### Band gap of ScGaCu2O4 (P-3m1) as a function of pressure

Question: at which pressure does the band gap of ScGaCu2O4 (P-3m1) reach 1.00 eV, within 0.02 eV? We answer this with PBE calculations in CP2K. The crystal structures were relaxed beforehand with PBEsol. The list of possible settings is fixed: 0, 3, 6 and 12 GPa. Runs at other settings are not possible.

At 0 GPa, the first calculation gives 0.90 eV. The opening run used one end of the settings. Its value is below what we want. Only the settings on one side can help now. With 3 GPa, the result is 1.00 eV. That is within the tolerance of the target. The search ends here.